This section searches 12 crystals that contain antimony for a mean nearest-neighbour distance of 3.51 Å within 0.04 Å, calculating one candidate at a time with PBEsol in Quantum ESPRESSO.

The table below gives the known mean atomic mass of every candidate.

<table>
<tr><th>candidate</th><th>structure</th><th>mean atomic mass (u)</th></tr>
<tr><td>SiGeSb2O</td><td>Cc</td><td>72.05</td></tr>
<tr><td>Cd2Sb2O7</td><td>Fd-3m</td><td>52.76</td></tr>
<tr><td>CaCd2Sb2</td><td>P-3m1</td><td>101.68</td></tr>
<tr><td>BaCrSb2</td><td>I4/mmm</td><td>108.21</td></tr>
<tr><td>MoSbN</td><td>P4/nmm</td><td>77.24</td></tr>
<tr><td>TaPbSbO6</td><td>F-43m</td><td>67.32</td></tr>
<tr><td>AlGa5SbAs5</td><td>P3m1</td><td>72.66</td></tr>
<tr><td>AlGaIn2SbAs3</td><td>Cm</td><td>84.11</td></tr>
<tr><td>Ba2AuSb</td><td>Heusler</td><td>148.35</td></tr>
<tr><td>Sr2Ca2Sb2O</td><td>Imm2</td><td>73.56</td></tr>
<tr><td>RbMnSb</td><td>P4/nmm</td><td>87.39</td></tr>
<tr><td>InSb</td><td>Immm</td><td>118.29</td></tr>
</table>

Within crystals that contain antimony, those with a higher mean atomic mass have in earlier results mostly shown a larger mean nearest-neighbour distance. The next candidate is chosen with this in mind.

Starting with Sr2Ca2Sb2O, one obtains 2.75 Å.

Too low a result calls for a higher mean atomic mass. The candidate BaCrSb2, at 108.21 u, gives 2.98 Å.

Being below the target, the result points to a crystal with a higher mean atomic mass. For Ba2AuSb, with 148.35 u, the calculation gives 3.52 Å.

This crystal is therefore the one sought, and the search ends.